# Protocol: setting the lattice parameter a of CaSe (rock salt) through the pressure

We look for the pressure that brings the lattice parameter a of CaSe (rock salt) to 5.75 Å within 0.01 Å, calculating with PBEsol in VASP. Calculations are available only at the following settings: 0, 2, 4 and 6 GPa.

A first calculation at 0 GPa returns 5.88 Å. Because pressure usually shortens the lattice parameters, a result that is too high tells us which side to search next. The protocol takes 2 GPa and obtains 5.81 Å.

A linear estimate from the last two points puts the target near 3.7 GPa, so the run is made at 4 GPa, the closest setting available, and gives 5.75 Å. The deviation from the target is now within the tolerance. The search therefore ends after three runs.